The task is to find the strain along [001] under uniaxial stress at which GaIn3TeSe3 (Cm) has a volume per atom of 29.28 Å³, within 0.02 Å³, using PBE+D3(BJ) calculations in GPAW. The calculations can only be run at a fixed set of settings: -1, 0, +1 and +2 %.

A first calculation is made at 0 %. It returns 29.39 Å³. It is well established that stretching a crystal usually gives it more volume. Given that the current value is too high, −1 % is the natural next choice, and it yields 29.27 Å³. This lands close enough to the target of 29.28 Å³, and the search stops there.